This section searches 12 crystals that contain tellurium for an effective hole mass of 0.27 mₑ, with a tolerance of 0.06 mₑ. The effective hole mass is calculated for each candidate in turn, with rev-vdW-DF2 in VASP. The candidates and their minimum direct gap, as found in earlier calculations, are as follows.

| candidate | minimum direct gap (eV) |
|---|---|
| Ge8TeSe4S3 (Pm) | 0.71 |
| Mo2Te3Se (Imm2) | 0.90 |
| Hg4TeSO8 (P2) | 1.37 |
| CdMoTeO6 (P-42_1m) | 3.16 |
| Cd2TeS (P-4m2) | 0.36 |
| PbPTe3 (R-3) | 0.48 |
| W4Te7Se (P3m1) | 0.67 |
| WTeSe (P6_3mc) | 1.31 |
| WMoTe2S2 (Cm) | 1.13 |
| Sc3SbTe4Se2 (Pm) | 0.55 |
| Zn2TeSe (R3m) | 0.41 |
| W4TeSe3S4 (Pm) | 1.14 |

In earlier results for crystals that contain tellurium, minimum direct gap and effective hole mass have mostly risen together, a larger minimum direct gap going with a larger effective hole mass. This helps decide which candidate to try. First, Sc3SbTe4Se2 is calculated. Its effective hole mass is 0.68 mₑ. Since the value is too high, the search turns to a smaller minimum direct gap, choosing Zn2TeSe (0.41 eV). It gives 0.16 mₑ. To bring the value up, a crystal with a larger minimum direct gap is chosen: PbPTe3, at 0.48 eV. It gives 0.24 mₑ. This is the crystal the search was looking for, found after three runs.